I searched 16 point defects in crystals that contain nitrogen for a maximum gap near the Fermi level of 1.206 eV, with a tolerance of 0.100 eV, calculating one candidate at a time with PBEsol in the unnamed code. Here is the distance to the site's neighbours for each candidate, taken from earlier calculations:

| candidate | crystal structure | defect | mean distance to neighbours (Å) |
|---|---|---|---|
| PtN2 | Pa-3 | Cd-doped, cell of 48 atoms | 2.1939 |
| Ba3ZnN2O | P4/mmm | P-doped, cell of 28 atoms | 2.1072 |
| ScInN2 | R-3m | 14.3% Ti, +1.6% biaxial strain in the (0001) plane | 2.2026 |
| BN | wurtzite | Se-doped, cell of 48 atoms | 1.9760 |
| InAlN2 | Cm | C-doped, cell of 32 atoms | 2.0772 |
| Mg2SiGeN4 | P2_1 | Al-doped, cell of 32 atoms | 1.9256 |
| NaNO3 | R-3c | Ge-doped, cell of 30 atoms | 1.6976 |
| Al4GaInN6 | Cm | C-doped, cell of 48 atoms | 1.9934 |
| HfTiN2F2 | Pm | O-doped, cell of 24 atoms | 2.0786 |
| MgScGaSnN4 | Pm | Si-doped, cell of 32 atoms | 2.5055 |
| YScGaN3 | P3m1 | Cd-doped, cell of 24 atoms | 2.3539 |
| Si5PbN8 | R-3m | O-doped, cell of 28 atoms | 2.1528 |
| AgBC4N4 | P-43m | Zn-doped, cell of 40 atoms | 1.9722 |
| Al3InN4 | P3m1 | Si-doped, cell of 32 atoms | 1.8023 |
| AlN | wurtzite | C-doped, +2.4% biaxial strain in the (0001) plane, cell of 48 atoms | 1.9764 |
| Si2Ge3SnN8 | R3m | Sb-doped, cell of 28 atoms | 2.1032 |

Among point defects in crystals that contain nitrogen, a larger distance to the site's neighbours has mostly gone with a smaller maximum gap near the Fermi level in earlier results. I relied on that when picking candidates. I began with Zn-doped AgBC4N4. Its maximum gap near the Fermi level comes out at 3.967 eV. This is too high, so a crystal with a larger distance to the site's neighbours is next: Si-doped MgScGaSnN4, with 2.5055 Å. It gives 0.500 eV. Linearly, the last two results point to a distance to the site's neighbours of about 2.3969 Å. The nearest remaining crystal is Cd-doped YScGaN3 with 2.3539 Å. It comes out at 1.051 eV. That is too low. The next candidate has a smaller distance to the site's neighbours. It is ScInN2 with 14.3% Ti, at 2.2026 Å, and it gives 1.298 eV. That matches 1.206 eV, so this is the crystal I was after, found in four runs.